For AlInS3 (R3c), the biaxial strain in the (0001) plane is sought at which the density equals 4.212 g/cm³, with a tolerance of 0.010 g/cm³. The values are obtained from calculations with PBEsol in GPAW. Results can be obtained at -2, -1, 0, +1 and +2 %, and at no other settings.

An initial calculation at 0 % yields 4.106 g/cm³.

It is known that stretching a crystal usually lowers its density. As the value at this stage is too low, the search proceeds to −2 %, which gives 4.206 g/cm³. This agrees with the target within the tolerance, so no further calculation is required.